Setting the pressure for a target band gap in KScHf2O6 (Amm2)

We look for the pressure that gives KScHf2O6 (Amm2) a band gap of 3.50 eV, within 0.01 eV, using PBEsol calculations in VASP. The available runs cover 0, 2.5, 5 and 10 GPa and nothing in between.

The first run, at 0 GPa, gives 3.45 eV. The search began at one boundary of the settings, where the value proved too low. Moving to the only side left, it tries 2.5 GPa and finds 3.48 eV. The last two results, joined by a straight line, suggest about 4.2 GPa. At 5 GPa, the nearest setting on offer, the value is 3.50 eV. This lies close enough to the target to end the search.